Using PET-OMAD-S+D3(BJ) in UPET, we look for the strain along [010] under uniaxial stress that brings the uniaxial stress of Si2GeN4 (P2_1/m) to -4.3 GPa, within 0.9 GPa. Only the settings -2, -1, +1 and +2 % are available for runs.

The search begins with a run at +2 %, giving 8.3 GPa. The value so far is too high. Since more stretching needs more tensile stress, the next run moves to +1 %, which gives 4.2 GPa.

Drawing a straight line through the last two results puts the target at roughly -1.1 %. We therefore run at -1 %, the closest setting available, and get -4.3 GPa. This meets the target of -4.3 GPa within the tolerance, so no further runs are needed.